Goal: a band gap of 4.556 eV for Na3BrCl2 (I4/mmm), within 0.009 eV, by choice of biaxial strain in the (110) plane. The runs are done with PBEsol in VASP 6.6.1. The calculations can be set up for the following settings and no others: 0, +1, +2 and +3 %.

At +3 %, the first calculation yields 4.390 eV. The first result, taken at an end of the range, was too low. This leaves only one direction open. Running with +2 % gives 4.445 eV. The linear estimate from the last two runs is about 0.0 %. We use the closest setting, 0 %, and get 4.562 eV. The deviation from the target of 4.556 eV is within the tolerance, so no further runs are needed.

The table below lists all runs described above, in the order in which they were made.

```
strain (%)	band gap (eV)
3	4.390
2	4.445
0	4.562
```